The Debye temperature of 10 crystals of space group P4/mmm is to be calculated with PET-MAD-S 1.6 in UPET, one candidate at a time, until one meets 523 K within 20 K. Earlier calculations provide the mean nearest-neighbour distance for every candidate, as summarised below.

```
candidate,mean nearest-neighbour distance (Å)
YAlN2,2.29
HfTaC2,2.27
YInN2,2.39
LuIn2Si,3.00
ZrMoC2,2.25
PtPb3TeSe3,2.96
ZnPt,2.66
ZrNbN2,2.26
BaNa4S2Cl2,2.78
YGaN2,2.32
```

Previous results for crystals of space group P4/mmm suggest that their Debye temperature mostly falls as the mean nearest-neighbour distance rises, being lower where the mean nearest-neighbour distance is larger. This relation guided which candidates were tried.

1. Starting with HfTaC2, the calculated Debye temperature is 496 K.
2. This is too low, so a crystal with a smaller mean nearest-neighbour distance comes next: ZrMoC2, whose mean nearest-neighbour distance is 2.25 Å. It gives 596 K.
3. This is too high, so a crystal with a larger mean nearest-neighbour distance comes next: ZrNbN2, whose mean nearest-neighbour distance is 2.26 Å. It gives 516 K.

The search thus ends with this crystal as the one that was sought.